Single layers that contain bromine with a desired electron affinity

Using VASP 6.6.1 with r2SCAN, we screen 16 single layers that contain bromine one by one for an electron affinity of 4.16 eV within 0.08 eV. Before these calculations, each structure was relaxed with PBE.

The band gap of each candidate is known from earlier calculations, as listed below.

```
candidate	band gap (eV)
HgSnBr6	2.252
ZrBrN	2.207
CdSnBr6	2.384
TiBrN	0.914
PbBrCl	3.309
SnBrN	1.710
CrBr3	2.106
HfBrN	2.526
MgSnBr6	2.459
CrCoS2Br2	0.545
PbBr2	3.166
CrCo3S4Br4	0.217
Mg2Br3Cl	5.707
ZnSnBr6	2.365
GeBrN	1.868
BrO3	1.285
```

Among single layers that contain bromine, a larger band gap has mostly gone with a smaller electron affinity in earlier results, and this guides the search.

MgSnBr6 is tried first, with an electron affinity of 5.24 eV. The result exceeds the target. Next is PbBr2, with a larger band gap of 3.166 eV, which yields 4.19 eV. This crystal is the one sought, and the search ends.